Screening of crystals that contain barium by formation energy

Calculations with PBEsol in VASP 6.6.1 were made, one candidate at a time, to find which of 9 crystals that contain barium had a formation energy of -1.20 eV/atom within 0.10 eV/atom.

Each candidate's mean nearest-neighbour distance, known from previous calculations, is shown in the table below.

| candidate | mean nearest-neighbour distance (Å) |
|---|---|
| BaSrTi2O6 (Fm-3m) | 2.13 |
| Ba2ZrHfP4 (P4mm) | 2.62 |
| BaNiPdAs2 (P2_1/m) | 2.59 |
| BaRh2Ge2 (I4/mmm) | 2.62 |
| Ba2SrZr3O9 (Cmm2) | 2.24 |
| BaTi2PbS6 (P4/mmm) | 2.55 |
| BaSc2Zr (P-6m2) | 3.18 |
| BaFe2SnO6 (R32) | 2.03 |
| BaAl2Te4 (I422) | 2.77 |

Earlier results for crystals that contain barium showed that those with a larger mean nearest-neighbour distance mostly had a higher formation energy. This guided the choice of candidates. The calculation for BaSc2Zr, taken first, gave 0.25 eV/atom. Being too high, the result pointed to a smaller mean nearest-neighbour distance. BaAl2Te4 (2.77 Å) was calculated next and gave -0.86 eV/atom. The value was above the target. A smaller mean nearest-neighbour distance was needed, and Ba2ZrHfP4, at 2.62 Å, gave -1.11 eV/atom. Its result matched -1.20 eV/atom within the tolerance, which made it the crystal looked for.